The task is to find the share of Sc replaced by In at which ScN (rock salt) has a Poisson's ratio of 0.235, to within 0.003. Calculations with r2SCAN, run in VASP, are used for this. For this question, the available settings are 0, 25, 50, 75 and 100 % only.

We begin at 0 %, which yields 0.187. Since the first run sat at the end of the available range and fell short of the target, the remaining candidates all lie on one side. 50 % is taken next and yields 0.237. This agrees with the target of 0.235 to within the tolerance, which ends the search after two runs. By interpolation, 0.235 itself corresponds to about 48.0 %.